The aim is to find the biaxial strain in the (001) plane at which MnFe2Ni9 (Cmmm) has a density of 8.759 g/cm³, to within 0.009 g/cm³. The runs use PET-OMat-S in UPET 0.3.1. We can only run the calculations at -1.5, -1, -0.5 and 0 %.

Run one is at -0.5 %. It gives 8.696 g/cm³. So far the result is too low. We know that stretching a crystal usually lowers its density, so the next run uses -1 %. It gives 8.738 g/cm³.

This moved in the right direction, though not far enough. The next run is further on, at -1.5 %, and gives 8.783 g/cm³. No setting meets the tolerance. The target 8.759 g/cm³ falls between -1.5 % and -1 %, two neighbouring settings, and the closer of the two is -1 % at 8.738 g/cm³. Interpolating linearly between them gives about -1.23 %.